We search for the share of Mg replaced by Ca that brings the lattice parameter a of MgSe (wurtzite) to 4.801 Å within 0.040 Å, using PBEsol in the unnamed code. We can run calculations only at 0, 25, 50, 75 and 100 %.

The search begins at 25 %, which gives 4.325 Å.

That lies below the target. One run cannot show which way to move, so the next run goes to 50 % and gives 4.647 Å.

The direction is right and the step too small. A run further on, at 100 %, yields 4.963 Å.

A straight line through the last two runs reaches the target at about 74 %. The nearest available setting is 75 %, which gives 4.810 Å.

That meets the target of 4.801 Å within the tolerance, and the search stops.